This entry records a search over thickness of a film with (001) faces for RbCl (rock salt). The target is a minimum direct gap of 4.60 eV, within 0.01 eV, and each run is an LDA calculation in VASP. I used structures relaxed with r2SCAN as input for these calculations. The available runs cover 6.7, 10, 13.4 and 16.7 Å and nothing in between.

I start at 10 Å and get 4.54 eV.
The value is too low. With a single run I cannot tell the direction, so I make a second run at 16.7 Å, which gives 4.50 eV.
Wrong direction. At 6.7 Å, on the other side, the result is 4.59 eV.
That is close enough, so no further runs were needed.

All runs described above are listed below in the order I made them.

| thickness (Å) | minimum direct gap (eV) |
|---|---|
| 10 | 4.54 |
| 16.7 | 4.50 |
| 6.7 | 4.59 |